A target maximum zone-centre phonon frequency without LO shift among crystals that contain germanium

The task is to find, among 11 crystals that contain germanium, a crystal whose maximum zone-centre phonon frequency without LO shift is 984 cm⁻¹ to within 30 cm⁻¹. Candidates are computed one by one with PBEsol in VASP 6.6.1.

Earlier calculations give the following values of bulk modulus for the candidates.

```
candidate      structure  bulk modulus (GPa)
SiGeS4               I-4                  24
Li2ZnGeO4           C2/m                 120
Hg2Ge       antifluorite                  55
WMoSi2Ge2         P4/mmm                 205
GeSnSe2               Pm                  46
Pt2SiGe             P4mm                 182
In4GeBi2Te         I-42m                  38
Ti2SiGeO8          I-4m2                 227
ZnGeN2               R3m                 163
Hg2GeSnAs4           I-4                  58
BaPd2GeP            P4mm                  88
```

For crystals that contain germanium, previous results suggest that the maximum zone-centre phonon frequency without LO shift is mostly higher where the bulk modulus is higher. The choice is guided by this.

The search begins with Pt2SiGe, which gives 335 cm⁻¹. The value is below the target, so we turn to a crystal with a higher bulk modulus. For Ti2SiGeO8, at 227 GPa, the result is 975 cm⁻¹. This result is within the tolerance of the target value, so the search stops, having needed two runs.